The question is at which pressure the minimum direct gap of NaZn2TlF6 (Pmm2) reaches 4.280 eV, within 0.003 eV. Calculations with PBEsol in VASP answer it. Runs are available only at 0, 2.5, 5 and 7.5 GPa.

A first run is made at 0 GPa. The result is 4.289 eV. Too high a result at the end of the range leaves only one direction open. The first run gave such a result. The next run therefore uses 5 GPa. It yields 4.268 eV.

A linear estimate from the last two runs puts the target near 2.1 GPa. The closest available setting is 2.5 GPa, which gives 4.282 eV. With this, the target is reached. Three runs were needed in total.